**Finding the biaxial strain in the (001) plane that gives CuAu (P4/mmm) a target minimum optical phonon frequency**

The task is to find the biaxial strain in the (001) plane that puts the minimum optical phonon frequency of CuAu (P4/mmm) at 135.3 cm⁻¹, with a tolerance of 0.7 cm⁻¹. We calculate with PBE, using the unnamed plane-wave code. The available settings are -2, -1, 0, +1 and +2 %. There are no runs at any other setting.

The first calculation, at 0 %, yields 143.4 cm⁻¹. +1 % next, since the result is too high and a single run shows no direction. It gives 145.7 cm⁻¹. Wrong direction. We go to −1 %, on the other side, and get 139.8 cm⁻¹. Draw a straight line through the last two points: it hits the target near −2.5 %. We take −2 %, the closest setting, and get 135.8 cm⁻¹. Inside the tolerance. The search finishes after four runs.